Goal: among 10 crystals of space group P4mm, find one with a refractive index of 2.41, within 0.02. Refractive index is calculated one candidate at a time with PBEsol in the unnamed code. Minimum direct gap of the candidates, from earlier calculations:

| candidate | minimum direct gap (eV) |
|---|---|
| KNbO3 | 2.43 |
| Sr2Cu2SeSF2 | 1.46 |
| RbNbO3 | 2.64 |
| BaCaTi2O6 | 2.30 |
| NaNbO3 | 2.58 |
| CsNbO3 | 2.62 |
| PbTiO3 | 2.36 |
| LiNbO3 | 2.62 |
| CaTi2PbO6 | 2.80 |
| ZrSnO3 | 2.04 |

Earlier results on crystals of space group P4mm show a trend: where minimum direct gap is larger, refractive index is mostly lower. Candidates are chosen with this in mind.

The first crystal calculated is CsNbO3, with a refractive index of 2.07.

This lies below the target. A crystal with a smaller minimum direct gap is tried next: ZrSnO3, at 2.04 eV. The result is 2.55.

Linear estimate: minimum direct gap near 2.21 eV. BaCaTi2O6, at 2.30 eV, is nearest among those left and gives 2.48.

A straight line through the last two results puts the target at a minimum direct gap of about 2.56 eV. Closest remaining: NaNbO3 (2.58 eV), giving 2.33.

The last two points, joined by a straight line, reach the target at minimum direct gap ≈ 2.43 eV. Next KNbO3 (2.43 eV): 2.40.

That matches the target of 2.41, so this crystal is the answer. Search closed after five runs.